ZrHf2NbO8 (Pmm2): finding the biaxial strain in the (001) plane that gives the wanted mean nearest-neighbour distance

At what biaxial strain in the (001) plane does ZrHf2NbO8 (Pmm2) get a mean nearest-neighbour distance of 2.049 Å, within 0.001 Å? Calculations with PBEsol in GPAW 26.7.0 answer that. Keep in mind that calculations could only be done for -0.8, 0, +0.8 and +1.6 %.

First try: 0 %, which gives 2.056 Å. Given that stretching a crystal usually moves its atoms apart and that the result is too high, −0.8 % is next. That run returned 2.049 Å. With that, the target is met within tolerance and no further runs are needed.